Search among films that contain cobalt by density of states near the Fermi level

Which of 15 films that contain cobalt has a density of states near the Fermi level of 1.182 states/eV per atom, within 0.030 states/eV per atom? The density of states near the Fermi level is calculated for one candidate at a time with PBEsol in VASP. Listed below is the mean nearest-neighbour distance for each candidate, as found in earlier calculations.

```
candidate	crystal structure	film	mean nearest-neighbour distance (Å)
CoCuSn2(10-10)	P-3m1	3.4 Å	2.50
Fe3Co(110)	P4/mmm	4.0 Å	2.34
Al2CoIr(110)	P4/mmm	8.3 Å	2.46
CoNi2Si6(001)	Immm	11.3 Å	2.29
CoB4(010)	Pnnm	8.0 Å	1.75
AlCo2Ru2(001)	–	7 Å, Co at the surface	2.51
Ti2CoPtSi2(010)	P2_1/m	5.6 Å	2.39
CoNiSiGe(110)	Pmm2	8.9 Å	2.32
CoPt(001)	P2/m	6.5 Å	2.55
CdCoIrSi(110)	P4mm	8.0 Å	2.44
InCo2Sb(100)	C2/m	6.0 Å	2.49
FeCo4(001)	C2/m	15.8 Å	2.40
AlCo(001)	P2_13	11.4 Å	2.36
CoPtSeO(11-20)	R3m	9.2 Å	2.00
Al2CoCu(100)	Pmn2_1	4.1 Å	2.39
```

Since earlier results for films that contain cobalt show a higher density of states near the Fermi level mostly where the mean nearest-neighbour distance is larger, the candidates are chosen with this in mind.

The first candidate is Al2CoCu(100), with a density of states near the Fermi level of 0.629 states/eV per atom. Since the result is too low, the next candidate has a larger mean nearest-neighbour distance. CoPt(001), with 2.55 Å, gives 1.182 states/eV per atom. Since the result falls within the tolerance of the target, this crystal is the answer and the search ends.